At what share of Co replaced by Ir does Co3PdSi8 (Cmmm) reach a formation energy of -0.5199 eV/atom, within 0.0002 eV/atom? I worked it out with LDA calculations in the unnamed code. Keep in mind that I can only compute at 0, 33.3, 66.7 and 100 %.

At 33.3 % the first calculation gives -0.5269 eV/atom. This is below the target, but one run isn't enough to know where to go, so the second run was at 66.7 %, giving -0.5204 eV/atom. Right direction, not far enough. Going on to 100 % gives -0.5199 eV/atom. That falls inside the tolerance, and the search took three runs in total.